Finding the share of Hf replaced by Sn at which Hf3GeO8 (P-4m2) reaches a target band gap

Calculations with revTPSS in VASP are used to locate the share of Hf replaced by Sn at which Hf3GeO8 (P-4m2) has a band gap of 4.29 eV, within 0.10 eV. All calculations start from structures relaxed beforehand with PBEsol. Calculations are available only at 0, 33.3, 66.7 and 100 %.

Beginning at 0 %, the calculation returns 4.91 eV.

A value that is too high at the extreme setting of the range leaves only one direction open. The search continued with 33.3 % and obtained 4.27 eV. The target of 4.29 eV is met at 33.3 %, where the value is 4.27 eV. The search required two runs.